### Which of the crystals of three elements has the desired Debye temperature

Among 10 crystals of three elements, the task is to identify a crystal whose Debye temperature equals 693.42 K within 10.00 K. Each candidate in turn is calculated with PBEsol in VASP. The following table collects the volume per atom of every candidate, taken from earlier calculations.

```
candidate,volume per atom (Å³)
LaTlHg2 (Heusler),25.6
GaB3Sb4 (Amm2),20.4
SnSiO3 (R-3),13.5
Zn3BeS4 (P-43m),17.9
TaNbP2 (Pmm2),15.5
Ti3GaN2 (P6_3/mmc),11.6
Ga2AsP (I-42d),21.3
In5As3P2 (R3m),27.1
LaScP2 (P4/mmm),22.7
In3Sb2As (Imm2),32.4
```

The choice was guided by a trend seen in earlier results for crystals of three elements, namely that a larger volume per atom mostly comes with a lower Debye temperature. The search begins with GaB3Sb4, for which the calculation gives 374.06 K. This is too low, so a crystal with a smaller volume per atom is tried next: Ti3GaN2, whose volume per atom is 11.6 Å³. It gives 693.79 K. This crystal is therefore the one that was sought, found after two runs.